# A survey of films with (110) faces in search of a wanted ionisation energy

Which of 15 films with (110) faces has an ionisation energy of 4.872 eV, within 0.080 eV? We answer this by calculating candidates one by one with r2SCAN in GPAW 26.7.0. Before these calculations, all structures were relaxed with PBE. The following table gives the band gap of the candidates, as found in earlier calculations.

```
candidate       crystal structure                     film  band gap (eV)
SiC(110)              zinc blende         20.1 Å, H-capped           1.93
BeS(110)              zinc blende                    5.2 Å           2.69
In2SbP(110)                     –   8 Å, Sb at the surface           0.86
NaCl(110)               rock salt                    8.0 Å           5.10
AgGaS2(110)                 I-42d                   10.2 Å           1.94
Ga5Sb2As3(110)                  –  10 Å, Sb at the surface           0.64
GaCuTe2(110)                I-42d                    4.3 Å           1.40
CdTe(110)             zinc blende                   11.7 Å           1.67
AlAs(110)             zinc blende                    4.1 Å           2.28
CsI(110)                CsCl type                   16.5 Å           4.06
ZrGeTe4(110)               Cmc2_1                    7.7 Å           0.52
KBH4(110)                   F-43m                    9.4 Å           6.08
InP(110)              zinc blende                   12.6 Å           1.33
BP(110)                         –   10 Å, P at the surface           0.76
InCuTe2(110)                I-42d                    4.5 Å           1.12
```

For films with (110) faces, a larger band gap mostly goes with a higher ionisation energy, as earlier results show. We use this to choose among the candidates.

A first calculation for GaCuTe2(110) yields an ionisation energy of 5.159 eV.

The result is too high. Following the rule of thumb, we pick BP(110), which has a smaller band gap of 0.76 eV, and obtain 5.790 eV.

Contrary to the rule of thumb, BP(110) takes us further from the target. The band gap alone does not decide the outcome. Since the result is too high, we move to ZrGeTe4(110), whose band gap of 0.52 eV is smaller. Its result is 4.897 eV.

This is the crystal that was sought, so the search ends here.